Using LAMMPS 22 Jul 2025 and EDIP, we search for the strain along [1-100] under uniaxial stress at which SiC (R3m) reaches a mean nearest-neighbour distance of 1.881 Å within 0.001 Å. Calculations are available only at the following settings: -2.4, -1.6, -0.8 and 0 %.

The first run, at 0 %, gives 1.889 Å. The value so far is too high. Because stretching a crystal usually moves its atoms apart, the next setting should lie on the side this indicates, so we try -1.6 %. It gives 1.874 Å. The linear estimate from the last two runs is about -0.85 %. Taking the nearest setting, -0.8 %, we find 1.881 Å. Since this result is within the tolerance of the target, no further run is needed.

All of the runs discussed in the steps above are summarised in the table that follows, in the order they were made.

| strain (%) | mean nearest-neighbour distance (Å) |
|---|---|
| 0 | 1.889 |
| -1.6 | 1.874 |
| -0.8 | 1.881 |